**A crystal with a chosen effective hole mass from among crystals that contain sulfur**

We seek, among 11 crystals that contain sulfur, a crystal with an effective hole mass of 1.222 mₑ to within 0.050 mₑ. Each candidate is calculated in turn with PBE, using GPAW. Previous calculations have already established the band gap of the candidates, and these values are listed here.

| candidate | band gap (eV) |
|---|---|
| GaCd2CuS4 (I-42m) | 0.49 |
| Cu3BiS3 (P2_12_12_1) | 0.64 |
| Rb4SeS4 (P-43m) | 1.47 |
| Li4InAg3S4 (P-43m) | 1.01 |
| NaLiNbVS6 (R3) | 0.71 |
| Sc2B2S5O (C2) | 1.16 |
| Mg2CdHgTe3S (Pmm2) | 0.76 |
| ZnSiS3 (R3c) | 0.36 |
| RbKAu6S4 (Cm) | 1.29 |
| Zn2CdSe2S (Cm) | 0.97 |
| Cd10TeSe8S (C222) | 0.52 |

The candidates are chosen with a rule drawn from earlier results for crystals that contain sulfur, in which those with a larger band gap have mostly shown a larger effective hole mass. The search starts with GaCd2CuS4, and the result is 0.364 mₑ. Being too low, this points towards a larger band gap. The candidate Cu3BiS3, with a band gap of 0.64 eV, gives 0.736 mₑ. Taking the last two results as lying on a straight line, one expects the target near a band gap of 0.84 eV. We therefore calculate Mg2CdHgTe3S, whose band gap of 0.76 eV is the closest left, and obtain 0.252 mₑ. The result for Mg2CdHgTe3S departs from the target, against the rule of thumb, which makes clear that the band gap is not all that counts. The search proceeds nonetheless. To raise the result, a crystal with a larger band gap is chosen, namely Li4InAg3S4 at 1.01 eV, and it yields 1.214 mₑ. The value lies within the tolerance, so this is the crystal the search was meant to find.